We sought which of 10 single layers has an electron affinity of 4.2 eV, within 0.1 eV, calculating the electron affinity one candidate at a time with LDA in GPAW 26.7.0. Structural relaxation preceded these calculations and was done with r2SCAN+D3(BJ).

Earlier calculations provide the band gap for every candidate, as summarized below.

```
candidate,band gap (eV)
Hf2TeSeS2,0.000
HfSn2S6,0.842
BiSbTe2Se,0.722
SiP,1.734
InS,1.685
SiP2,1.460
PtSnSe2S2,1.104
HfSe2,0.469
TiS3,0.165
MgCl2,4.448
```

In earlier results for single layers, crystals with a larger band gap mostly had a smaller electron affinity, which guides the selection here.

We began with MgCl2, whose electron affinity comes out as 3.4 eV.

As the result is too low, SiP was taken next because of its smaller band gap, 1.734 eV, and it gives 4.2 eV.

This crystal is therefore the one that was looked for, and the search ends after two runs.